**Selecting among crystals of space group P-43m by band gap**

Here the aim is to find, among 11 crystals of space group P-43m, one with a band gap of 4.80 eV, within 0.20 eV. The calculations use HSE06 in VASP and cover one candidate at a time. Before these calculations, the structures were relaxed with r2SCAN.

The table below lists the mean atomic mass of each candidate. These values are already known.

| candidate | mean atomic mass (u) |
|---|---|
| Mg3ZnS4 | 33 |
| Mg4TeSe3 | 58 |
| Cu3AgI4 | 101 |
| GaAl3N4 | 26 |
| Si3Ge4Sn | 62 |
| ZnBe3Te4 | 75 |
| ZnHg3S4 | 99 |
| Cd4Te3Se | 114 |
| Cu3BiS4 | 66 |
| MgHg3Te4 | 142 |
| Hg4Se3S | 134 |

Earlier work on crystals of space group P-43m gives a rule. A higher mean atomic mass mostly means a smaller band gap. The search follows this rule. First, ZnHg3S4 is calculated. The result is 1.03 eV. The value is too low. So the search moves to a lower mean atomic mass. The next candidate is Mg3ZnS4 (33 u), which gives 4.12 eV. Since this is too low, GaAl3N4 is chosen next. Its mean atomic mass, 26 u, is lower. It gives 4.66 eV. That matches the target. No further crystal needs to be checked.